We search 11 crystals that contain silicon for one with a Young's modulus of 166.2 GPa within 10.0 GPa, calculating the Young's modulus with r2SCAN in VASP for one candidate at a time. The table below lists the mean nearest-neighbour distance of each candidate from earlier calculations.

```
candidate	structure	mean nearest-neighbour distance (Å)
SiO2	Pbcn	1.76
HfTaSi2	P4/mmm	2.61
Si2GeSnO8	Immm	1.82
Nb6SiPb	Pm-3	2.63
LaNbSi2O8	I-4m2	1.74
AuSi	NiAs type	2.63
PtSi	P4/nmm	2.41
Si3As4	P-43m	2.40
CrSi2	I4/mmm	2.45
SiSn3	P-4m2	2.69
TaSi2	P6_222	2.57
```

Earlier results for crystals that contain silicon show that those with a larger mean nearest-neighbour distance mostly have a lower Young's modulus, and this trend guides the choice among the candidates.

1. A first calculation for CrSi2 gives 443.4 GPa.
2. The value exceeds the target, and we choose SiSn3, whose mean nearest-neighbour distance is larger at 2.69 Å. It gives 78.5 GPa.
3. Since the result is too low, the next candidate has a smaller mean nearest-neighbour distance. For TaSi2 (2.57 Å), we obtain 370.1 GPa.
4. Since the result is too high, the next candidate has a larger mean nearest-neighbour distance. For Nb6SiPb (2.63 Å), we obtain 168.2 GPa.

This crystal is the one sought, and the search ends.